We want to know the strain along [001] under uniaxial stress for which the band gap of CsSnIBr2 (Amm2) comes to 0.25 eV within 0.01 eV. Calculations with rSCAN, carried out in VASP 6.6.1, will tell us. The crystal structures used here had been relaxed beforehand with PBEsol. For this task, the runs have been set up at -2, -1, 0, +1 and +2 % and at no other settings.

As a starting point we take 0 %, and the result is 0.22 eV.
The result falls short of the target. To find out which way to move, we need a second run, at +1 %, and this one gives 0.25 eV.
This lies within the tolerance of the target, so the search ends here.